At which strain along [100] under uniaxial stress does the density of YScIn2N4 (Pmm2) reach 6.586 g/cm³? We allow a tolerance of 0.004 g/cm³ and find the answer with PBE calculations in VASP. The settings available to us are limited to -0.8, 0, +0.8 and +1.6 %, so the search has to stay within these values.

We begin at 0 %. This first run gives 6.644 g/cm³.

Let us use what we know from physics. The current value is too high, and stretching a crystal usually lowers its density. That points us toward +0.8 %, and the calculation gives 6.615 g/cm³.

A linear estimate from the last two runs puts the target at about +1.60 %. The nearest setting we can use is +1.6 %, which gives 6.585 g/cm³.

This is within the tolerance, so we stop. In total the search needed three runs.

To keep track of the steps, all runs are collected here in the order they were carried out.

| strain (%) | density (g/cm³) |
|---|---|
| 0 | 6.644 |
| 0.8 | 6.615 |
| 1.6 | 6.585 |